We seek the biaxial strain in the (001) plane at which Rb2SnBr6 (Fm-3m) has a band gap of 0.95 eV, within 0.01 eV. The calculations use PBEsol in CP2K. Before these calculations, the structures had been relaxed with r2SCAN. The available settings are -2.25, -1.5, -0.75 and 0 %. No others can be used.

The search begins at 0 %. This gives 1.13 eV. An extreme setting was tried first. The value there is too high. Only one direction is left open. Setting -1.5 % is run next. It yields 1.01 eV. A straight line through the last two runs reaches the target at about -2.25 %. The nearest available setting is -2.25 %. It gives 0.95 eV. The target of 0.95 eV is met within the tolerance. The search stops here.